### Tuning the maximum zone-centre phonon frequency without LO shift of GaAlAs2 (R3m) through the strain along [0001] under uniaxial stress

To find the strain along [0001] under uniaxial stress at which GaAlAs2 (R3m) attains a maximum zone-centre phonon frequency without LO shift of 352.0 cm⁻¹, within 0.7 cm⁻¹, we performed a series of PBEsol calculations with VASP. Since runs are possible only at -1.5, -0.75, 0, +0.75 and +1.5 %, the answer is restricted to these values.

Starting at 0 %, we obtain 358.2 cm⁻¹. The result lies above the target. Because one run alone does not indicate the direction of change, we carried out a second calculation at -0.75 %, which yields 361.9 cm⁻¹.

A straight line through the last two results reaches the target at about +1.26 %. The nearest available setting is +1.5 %, which gives 352.1 cm⁻¹. The result is thus within the tolerance, and the search concluded after three runs in total.